# Finding the pressure that gives Si3Ge3N8 (P-6) a wanted mean nearest-neighbour distance

The aim is to find the pressure at which Si3Ge3N8 (P-6) has a mean nearest-neighbour distance of 1.738 Å, to within 0.002 Å. Runs are made with MACE-MPA-0 in MACE. Only the following settings can be run: 0, 5, 10, 15 and 20 GPa.

The first run, at 0 GPa, gives 1.772 Å. Current value: too high. Because pressure usually brings the atoms closer together, the search moves toward 5 GPa. Result: 1.760 Å. A linear estimate through the two latest runs points to about 14.2 GPa. Taking the nearest setting, 15 GPa, we obtain 1.739 Å. That is close enough to the target 1.738 Å, and the search ends after three runs.